## Searching among crystals of space group Pm for a chosen density

Using GPAW with LDA, we calculate the density of 11 crystals of space group Pm one at a time, until one reaches 7.18 g/cm³ within 0.20 g/cm³. The table below lists the mean atomic mass of each candidate, which is already known.

```
candidate     mean atomic mass (u)
Ni4PtGe3                        81
Pt8Si5Ge3                      120
ZnGa6SiN8                       39
AlGa3As2P2                      56
AlGaIn2SbAs3                    84
Si3Ge8C                         56
ZrHfP2I2                        98
Zr2TiWSi4                       66
Ni3PtSi3Ge                      66
Ni2PdPtSi4                      66
Cu4AgAuSn4                     103
```

The choice is guided by what earlier results show for crystals of space group Pm. Within this group, a higher mean atomic mass mostly comes with a higher density.

For Ni4PtGe3, the first crystal we calculate, the density is 10.81 g/cm³. We are above the target, and a crystal with a lower mean atomic mass comes next: AlGa3As2P2, at 56 u. Its result is 4.39 g/cm³. We are below the target, and a crystal with a higher mean atomic mass comes next: Zr2TiWSi4, at 66 u. Its result is 7.12 g/cm³. That matches the target of 7.18 g/cm³, so this is the crystal we wanted, and the search is complete after three runs.